Which of 13 crystals that contain oxygen has a band gap of 6.65 eV, within 0.20 eV? The band gap is calculated with r2SCAN+D3(BJ) in GPAW, one candidate at a time. Before these calculations, the crystal structures were relaxed with LDA.

Here is the mean atomic mass of every candidate, which is known beforehand.

```
candidate         mean atomic mass (u)
Al2O3 (R-3c)                        20
In2O3 (R-3c)                        56
GePbO4 (Pmn2_1)                     57
SiGePb2O8 (Pm)                      54
Rb2Sn2O3 (R-3m)                     65
SiO2 (P3_121)                       20
MgZn2O3 (P3m1)                      34
RbKSn2O3 (R-3m)                     59
LiGaO2 (R-3m)                       27
AlAgH2CO5 (Imma)                    23
Ga2O3 (R-3c)                        37
SiPbO4 (Pmn2_1)                     50
K2Sn2O3 (R-3m)                      52
```

In earlier results for crystals that contain oxygen, a smaller band gap mostly came with a higher mean atomic mass, so the mean atomic mass serves as a guide. Candidate one is GePbO4, and it gives 0.55 eV. The result is below the target. Moving to a lower mean atomic mass, we try SiO2 (20 u), which gives 6.75 eV. This is the crystal we were looking for, found after two runs.